The question here is which of 14 crystals that contain boron has a formation energy of 0.229 eV/atom, within 0.050 eV/atom. The formation energy is calculated one candidate at a time with PBEsol in the unnamed plane-wave code. For each candidate, the volume per atom has been calculated before, and the values are given in the table below.

| candidate | volume per atom (Å³) |
|---|---|
| GaBSb2 (R3m) | 22.919 |
| InBN2 (P-3m1) | 12.696 |
| Al2GaB2N5 (R3m) | 8.829 |
| MnFe3Co4B4 (Amm2) | 8.487 |
| TiB (Pnma) | 10.398 |
| AlGaInBP4 (Pm) | 18.907 |
| Ga3BAs3N (Cm) | 17.440 |
| TaMnB2 (Amm2) | 9.714 |
| LaCd2Ru2B (P4/mmm) | 17.913 |
| Sc3B5As8 (Pm) | 16.382 |
| YB6 (Pm-3m) | 9.672 |
| AlB2Sb2As (P3m1) | 19.560 |
| CrB2 (P6_3/mmc) | 7.665 |
| NiW2B2 (Immm) | 10.155 |

For crystals that contain boron, previous calculations suggest that a larger volume per atom usually goes together with a higher formation energy. The search made use of this trend.

The first calculation is for Al2GaB2N5 and gives −0.885 eV/atom. This is too low, so the next candidate has a larger volume per atom: GaBSb2, with 22.919 Å³. It gives 0.294 eV/atom. This is too high, so the next candidate has a smaller volume per atom: AlB2Sb2As, with 19.560 Å³. It gives 0.166 eV/atom. Taking the results so far together with the rule that guided the search, the crystal we were looking for should have a volume per atom between 19.560 Å³ and 22.919 Å³. None of the remaining candidates falls in that range, so the search ends here without a match. The closest result was that of AlB2Sb2As, at 0.166 eV/atom.